Target: an ionisation energy of 7.197 eV, within 0.100 eV. Candidates: 10 films with (010) faces. Method: WC in SIESTA, one candidate at a time. The structures used here come from an earlier relaxation with PBE. Earlier calculations give the band gap of every candidate. The values are listed below.

```
candidate          crystal structure                    film  band gap (eV)
YScInN3(010)                       –   7 Å, Y at the surface            1.1
AlInCu2O4(010)                  C2/m                   6.2 Å            0.5
Ge2SnTe2S(010)                    Cm                   8.4 Å            0.8
CsPbI3(010)                     Pnma                   9.8 Å            2.8
SiGeO4(010)                       Pc                  21.4 Å            2.8
Si2Sn(010)                      Imm2        12.4 Å, H-capped            0.6
Ge2N2O(010)                   Cmc2_1                  11.7 Å            1.6
Bi4PClO4(010)                   C2/m                   3.9 Å            1.1
La2YSc3In3N9(010)                  –  7 Å, La at the surface            1.1
HfTiO4(010)                   P2_1/m                   5.5 Å            3.6
```

Among films with (010) faces, a larger band gap mostly goes with a higher ionisation energy. Earlier results show this, and the search uses it.

Candidate 1 is La2YSc3In3N9(010), with a result of 3.239 eV.

This is too low. So a crystal with a larger band gap is next: HfTiO4(010), with 3.6 eV. It gives 7.233 eV.

This crystal meets the target of 7.197 eV. The search ends here.